In this protocol the band gap of 12 crystals of space group R-3 is calculated one crystal after the other with PBEsol in GPAW 26.7.0 until one of them reaches 0.86 eV within 0.20 eV. For each candidate, the mean nearest-neighbour distance is already known from previous calculations, as the table shows.

| candidate | mean nearest-neighbour distance (Å) |
|---|---|
| MgSiO3 | 1.8238 |
| MgZrF6 | 1.9892 |
| AlInB2O6 | 1.5151 |
| PdPt2Te6 | 2.6885 |
| TaAg2SbO6 | 2.0574 |
| InTlB2O6 | 1.5471 |
| NiPtF6 | 1.9547 |
| MgTiS3 | 2.4040 |
| SiSnPb2O6 | 2.0130 |
| Li2TaSbO6 | 1.9825 |
| CdPtF6 | 1.9750 |
| La4ZrHf2O12 | 2.1364 |

Among crystals of space group R-3, a larger mean nearest-neighbour distance has in earlier results mostly gone together with a smaller band gap. The search uses this to decide which candidate to try.

The first candidate is CdPtF6, for which the band gap comes out as 2.23 eV.

Because the last result is too high, we move to La4ZrHf2O12, whose mean nearest-neighbour distance of 2.1364 Å is larger. The calculation yields 4.07 eV.

For La4ZrHf2O12 the result departs from the target instead of approaching it, so the mean nearest-neighbour distance cannot be all that matters. The search goes on from here. Since the result lies above the target, we turn to a crystal with a larger mean nearest-neighbour distance, namely PdPt2Te6 at 2.6885 Å. It gives 0.00 eV.

This is too low, so the next candidate should have a smaller mean nearest-neighbour distance. We choose MgTiS3, whose mean nearest-neighbour distance is 2.4040 Å, and obtain 0.77 eV.

With this value inside the tolerance, the crystal sought has been found, and the search ends after four runs.